The search covers 13 crystals that contain barium for a Debye temperature of 324 K ± 10 K. Each candidate is calculated separately with CHGNet 0.3.0 in the chgnet package. Earlier calculations give the volume per atom for each candidate:

```
candidate,structure,volume per atom (Å³)
Ba2Fe2H2Se2O,I4/mmm,19.4
Ba2NbFeO6,P4/mmm,14.0
BaCd2Sb2,P-3m1,33.7
BaIrO3,cubic perovskite,13.6
Ba2PbO4,I4/mmm,18.5
BaHfSO2,P4/mmm,18.4
BaCoCO2,P4/mmm,13.1
BaRuO3,cubic perovskite,13.4
BaCd2As2,P-3m1,28.9
Ba3PbO,Pm-3m,34.2
BaMoO3,cubic perovskite,14.3
Ba2ZrO4,I4/mmm,17.6
BaSnSO2,P4/mmm,18.6
```

Earlier results for crystals that contain barium mostly pair a larger volume per atom with a lower Debye temperature. The next candidate is chosen on that basis. The search starts with Ba2ZrO4: Debye temperature is 353 K. To bring the value down, Ba2Fe2H2Se2O (volume per atom 19.4 Å³, so larger) is tried: 228 K. From a straight line through the last two points, the target lies at a volume per atom of roughly 18.0 Å³. BaHfSO2, with 18.4 Å³, comes closest and gives 328 K. This is close enough to 324 K. The crystal sought has been found after three runs.